Looking for a target band gap among crystals of three elements

This search goes through 10 crystals of three elements to find one with a band gap of 3.46 eV, within 0.20 eV. The band gap is calculated for one candidate at a time, using MN15 in VASP. Before these calculations, all structures were relaxed with r2SCAN. We already have the mean atomic mass for each candidate, so we list it here:

| candidate | structure | mean atomic mass (u) |
|---|---|---|
| Mg2SeS | P3m1 | 39.91 |
| LuSc3N4 | P-43m | 45.73 |
| BaPb3O4 | I4mm | 102.87 |
| In5SbAs4 | Imm2 | 99.55 |
| Mg2SeS | R-3m | 39.91 |
| CaSO4 | Cmcm | 22.69 |
| Ga5SbAs4 | Imm2 | 77.01 |
| Sn2SO3 | R-3m | 52.91 |
| Mg2SeS | P-4m2 | 39.91 |
| HfGeO4 | I4_1/a | 52.52 |

In earlier results for crystals of three elements, the crystals with a smaller band gap were mostly the ones with a higher mean atomic mass, so we use the mean atomic mass to guide the search.

We start with CaSO4, which gives 9.83 eV. That is too high, so we pick a crystal with a higher mean atomic mass next: In5SbAs4, whose mean atomic mass is 99.55 u. It gives 0.79 eV. A linear estimate from the last two results points to a mean atomic mass of roughly 76.85 u. The closest remaining candidate is Ga5SbAs4, at 77.01 u, which gives 2.16 eV. A straight line through the last two results puts the target at a mean atomic mass of about 55.62 u. Of the candidates left, Sn2SO3 comes nearest (52.91 u), and it gives 4.70 eV. We stopped here without a match. Going by the results so far and the rule we searched with, the crystal we want should have a mean atomic mass between 52.91 u and 77.01 u, but none of the untried candidates falls in that range. The closest we got was Sn2SO3, at 4.70 eV.